The aim is to find the share of Zn replaced by Mg at which the effective hole mass of ZnTe (zinc blende) comes to 0.26 mₑ, within 0.01 mₑ, using RPBE calculations in GPAW. Calculations can be carried out only at the following settings: 0, 25, 50, 75 and 100 %.

The search starts at 75 %, which gives 0.37 mₑ. To find the direction, a second run is made at 100 %, because the first value is too high. The result is 0.44 mₑ.

Using a straight line through the last two runs, the estimate is about 36 %. The nearest setting, 25 %, yields 0.24 mₑ. The results at 25 % and 75 % lie on either side of the target. A run at 50 %, between them, gives 0.30 mₑ. Results for the neighbouring settings 25 % and 50 % lie on either side of the target of 0.26 mₑ, and both miss the tolerance. Closest is 25 %, which gives 0.24 mₑ. A linear estimate between the two puts the target at about 33 %.